## Selection of a crystal with a required minimum direct gap from crystals that contain molybdenum

The aim is to identify, among 12 crystals that contain molybdenum, one whose minimum direct gap equals 1.537 eV within 0.050 eV. Each candidate is calculated separately in Quantum ESPRESSO 7.5 using rev-vdW-DF2. Each candidate is listed below with its previously known mean atomic mass.

| candidate | structure | mean atomic mass (u) |
|---|---|---|
| MoS2 | P6_3/mmc | 53.4 |
| Mo4Te2Se3S3 | P3m1 | 81.0 |
| WMoSe4 | P-6m2 | 99.3 |
| WMoSeS3 | Pm | 75.8 |
| WMoO6 | P2_1/m | 47.0 |
| W3MoTe8 | Imm2 | 139.0 |
| MoTeSe | C2/m | 100.8 |
| Mo4Te5SeS2 | Pm | 97.1 |
| WMo3S8 | Imm2 | 60.7 |
| MoO3 | Pnma | 36.0 |
| W2Mo2Se7S | P3m1 | 95.4 |
| Mo4Se7S | R3m | 80.7 |

The search is guided by earlier results for crystals that contain molybdenum: in these, a higher mean atomic mass is mostly accompanied by a smaller minimum direct gap.

For the first candidate, W2Mo2Se7S, the calculation yields 0.796 eV. Too low. The search turns to WMo3S8, whose mean atomic mass of 60.7 u is lower, and finds 1.509 eV. This crystal therefore meets the target of 1.537 eV within the tolerance and is the one sought.